We seek the biaxial strain in the (001) plane at which the minimum direct gap of ZrSO (P4/nmm) comes to 0.938 eV, within 0.010 eV. Each run is a calculation with PBE in VASP. Only the settings -1, 0, +1 and +2 % can be computed.

The search starts at 0 %, where the value is 0.790 eV. With the value below the target, a probe at -1 % follows. It returns 0.714 eV.

By a linear estimate, the target lies at about +1.9 %. The closest setting we can use is +2 %, which gives 0.942 eV. This lies within the tolerance. The search ends here.